Among 10 films with (111) faces, we seek one whose maximum atomic spin moment is 2.03 μB, to within 0.10 μB. Runs in the unnamed plane-wave code with PBEsol give the maximum atomic spin moment candidate by candidate. Earlier calculations give the mean nearest-neighbour distance of each candidate:

```
candidate	crystal structure	film	mean nearest-neighbour distance (Å)
CeB6(111)	Pm-3m	4.7 Å	1.79
Ni(111)	fcc	10.0 Å	2.43
Fe2Co3Pt15(111)	–	11 Å, Fe at the surface	2.67
Ni6CuAg(111)	–	8 Å, Ag at the surface	2.43
MnPt3(111)	–	9 Å, Mn at the surface	2.70
GdScPt6(111)	–	9 Å, Sc at the surface	2.79
TiNi2Si3(111)	–	12 Å, Ti at the surface	2.32
Ti2V7(111)	–	8 Å, Ti at the surface	2.48
Mn4Ni4N(111)	–	8 Å, Ni at the surface	1.99
Fe2Ni3Pd3(111)	–	8 Å, Pd at the surface	2.44
```

The choice follows a trend seen in earlier results for films with (111) faces. Those with a larger mean nearest-neighbour distance mostly have a larger maximum atomic spin moment. The first calculation treats TiNi2Si3(111) and yields 0.12 μB. Since the value is too low, we choose Fe2Co3Pt15(111), whose mean nearest-neighbour distance is larger at 2.67 Å. Its result is 3.26 μB. From a straight line through the last two points, the target falls at a mean nearest-neighbour distance of about 2.53 Å. We take Ti2V7(111) (2.48 Å), the nearest one left, and get 0.44 μB. The search ends without a match. The results so far and the search rule place the wanted crystal at a mean nearest-neighbour distance between 2.48 Å and 2.67 Å, but no untried candidate falls in that range. The closest result is that of Fe2Co3Pt15(111), at 3.26 μB.